The search asks which of 10 crystals that contain niobium has a formation energy of 0.478 eV/atom, within 0.100 eV/atom. The formation energy is calculated with LDA in SIESTA 5.4.2, one candidate at a time. Earlier calculations give the mean nearest-neighbour distance of each candidate, and these values are listed in the following table.

| candidate | structure | mean nearest-neighbour distance (Å) |
|---|---|---|
| Ti2Nb2MoC5 | R-3m | 2.17 |
| TaNbTe8 | P422 | 2.86 |
| NbAl | R-3m | 2.86 |
| TaNbBi2 | Imm2 | 2.85 |
| Ta3Nb2VN6 | P3 | 2.03 |
| ZrHfNb2O8 | I-4 | 2.05 |
| Cs3TaNb2O9 | P4mm | 2.09 |
| NbPt2Te2Se4 | C2/m | 2.59 |
| Ta2NbN3 | P-6m2 | 2.20 |
| TiNb2Se6 | R-3 | 2.56 |

For crystals that contain niobium, earlier results show that the mean nearest-neighbour distance and the formation energy mostly rise together, with a larger mean nearest-neighbour distance usually meaning a higher formation energy. This pattern guided which candidates were tried. For NbPt2Te2Se4, the first crystal tried, the result is -0.301 eV/atom. That result is too low, so the next candidate is a crystal with a larger mean nearest-neighbour distance: TaNbBi2, whose mean nearest-neighbour distance is 2.85 Å. It gives 0.451 eV/atom. That result matches the target of 0.478 eV/atom, so this crystal is the one that was sought.